The task is to identify which of 9 crystals that contain carbon reaches a Fermi velocity of 9.401 ×10⁵ m/s within 0.100 ×10⁵ m/s. Calculations with HSE06 in VASP treat one candidate at a time. The geometries had been optimized with r2SCAN prior to the calculations reported here. The candidates and their known mean atomic mass are listed in the table below.

```
candidate	structure	mean atomic mass (u)
ZrTiCN	R3m	41.3
TiMoC2	R-3m	42.0
TiWSiC	R3m	68.0
TaWSiC	R3m	101.2
NbC	WC type	52.5
HfTiCN	R3m	63.1
Si2GeC	C2/m	35.2
TiMoCN	R3m	42.5
TiTaCN	R3m	63.7
```

Within crystals that contain carbon, earlier results link a higher mean atomic mass to a smaller value of Fermi velocity in most cases. The candidates are chosen accordingly.

First, NbC is calculated, giving a Fermi velocity of 5.277 ×10⁵ m/s.

Too low a value calls for a lower mean atomic mass, so Si2GeC (35.2 u) follows. It gives 9.360 ×10⁵ m/s.

This crystal fulfils the condition, which concludes the search.